**Effect of biaxial strain in its plane on the band gap of SnPbO2 (single layer)**

This section determines, by GLLB-SC calculations in GPAW 26.7.0, the biaxial strain in its plane for which the band gap of SnPbO2 (single layer) is 4.591 eV, within 0.010 eV. The crystal structures were relaxed beforehand with PBE, a different method from the one used for these values. No settings other than 0, +0.8, +1.6 and +3.2 % are accessible to calculation.

The first run, at +0.8 %, gives 4.628 eV.

The value lies above the target. To establish the direction, a second run is made at +1.6 %, with the result 4.564 eV. For +1.6 % the result was 4.564 eV, the closest obtained to the target of 4.591 eV. It nevertheless lies outside the tolerance, as does the result for the other neighbouring setting, and no setting between +0.8 % and +1.6 % is available. Linear interpolation between them gives about +1.26 %.